### Search for the biaxial strain in the (001) plane at which Pd4Si3Ge (Pm) reaches a target volume per atom

At which biaxial strain in the (001) plane does the volume per atom of Pd4Si3Ge (Pm) reach 15.91 Å³, within 0.03 Å³? Calculations with PBE in CP2K answer this. Calculations can be run at 0, +1.2, +2.4 and +3.6 % only.

The first run, at +3.6 %, gives 16.08 Å³.

The value so far is too high. Since stretching a crystal usually gives it more volume, the next run uses +2.4 %, which gives 15.89 Å³.

This is within the tolerance. The search is complete after two runs.